The question here is which of 9 films with (110) faces that contain tellurium has a surface energy of 0.53 J/m², within 0.03 J/m². We calculate the surface energy for one candidate at a time with PET-OMat-S in UPET.

We start from the mean nearest-neighbour distance of the candidates, which earlier calculations have already provided.

```json
[
  {"candidate": "TiRuTe(110)", "crystal structure": "half-Heusler", "film": "10.7 Å", "mean nearest-neighbour distance (Å)": 2.5558},
  {"candidate": "MgPb2Te2Se(110)", "crystal structure": "I4mm", "film": "12.6 Å", "mean nearest-neighbour distance (Å)": 2.8887},
  {"candidate": "MnCrTe2(110)", "crystal structure": "P4/mmm", "film": "8.6 Å", "mean nearest-neighbour distance (Å)": 2.8262},
  {"candidate": "Ti5Te2Se2(110)", "crystal structure": "C2/m", "film": "6.7 Å", "mean nearest-neighbour distance (Å)": 2.5714},
  {"candidate": "Ag4TeSe5(110)", "crystal structure": "I4/m", "film": "12.3 Å", "mean nearest-neighbour distance (Å)": 2.6801},
  {"candidate": "SrTe(110)", "crystal structure": "rock salt", "film": "11.7 Å", "mean nearest-neighbour distance (Å)": 3.2895},
  {"candidate": "LiInTe2(110)", "crystal structure": "I-42d", "film": "13.8 Å", "mean nearest-neighbour distance (Å)": 2.7641},
  {"candidate": "ZrGeTe4(110)", "crystal structure": "Cmc2_1", "film": "11.5 Å", "mean nearest-neighbour distance (Å)": 2.7521},
  {"candidate": "Eu2TeS(110)", "crystal structure": "P4/mmm", "film": "6.2 Å", "mean nearest-neighbour distance (Å)": 2.9701}
]
```

Among films with (110) faces that contain tellurium, a larger mean nearest-neighbour distance has mostly gone together with a lower surface energy in earlier results, which helps guide the choice here. First up is Ti5Te2Se2(110), with a surface energy of 1.08 J/m². That is too high. The next candidate, MgPb2Te2Se(110), has a larger mean nearest-neighbour distance (2.8887 Å) and gives 0.10 J/m². From the last two results, a straight line suggests a mean nearest-neighbour distance of about 2.7495 Å. Among the remaining crystals, ZrGeTe4(110) with 2.7521 Å is closest. It gives 0.51 J/m². This is close enough to the target of 0.53 J/m², so the search ends with this crystal after three runs.